Calculations with PBEsol in VASP 6.6.1 are used to find the pressure at which ScTiN2 (P4/mmm) attains a minimum optical phonon frequency of 291 cm⁻¹, to within 1 cm⁻¹. Runs can be carried out at 0, 5, 10 and 15 GPa, and at no other setting.

The first run, at 0 GPa, gives 281 cm⁻¹. The value from the first run, made at the end of the available range, is too low. The search accordingly moves to the settings that remain on one side, beginning with 10 GPa, which gives 295 cm⁻¹. A straight line through the last two runs reaches the target at about 7.1 GPa. The nearest available setting is 5 GPa, which gives 289 cm⁻¹. No available setting meets the target within the tolerance. The target of 291 cm⁻¹ lies between the results for the neighbouring settings 5 GPa and 10 GPa, but neither result is close enough. The nearest is 5 GPa, with 289 cm⁻¹, and a linear interpolation between the two reaches the target at about 6.7 GPa.